The question was at which pressure the lattice parameter c of Ge2SnTe3 (I4/mmm) came to 17.8840 Å, within 0.0300 Å. This was answered by PET-OMat-S calculations in UPET 0.3.1. Runs were possible only at 0, 1.5, 3, 4.5 and 6 GPa.

A first calculation at 0 GPa gave 18.4608 Å. So far the result was too high. It is known that pressure usually shortens the lattice parameters. On that basis 3 GPa was chosen next. It gave 18.0644 Å.

A straight line through the last two runs reached the target at about 4.4 GPa. The nearest available setting was 4.5 GPa, which gave 17.8867 Å. The result lay within the tolerance, so the search stopped there.

All runs described above are listed below in the order they were made.

```json
[
  {"pressure (GPa)": 0, "c (Å)": 18.4608},
  {"pressure (GPa)": 3, "c (Å)": 18.0644},
  {"pressure (GPa)": 4.5, "c (Å)": 17.8867}
]
```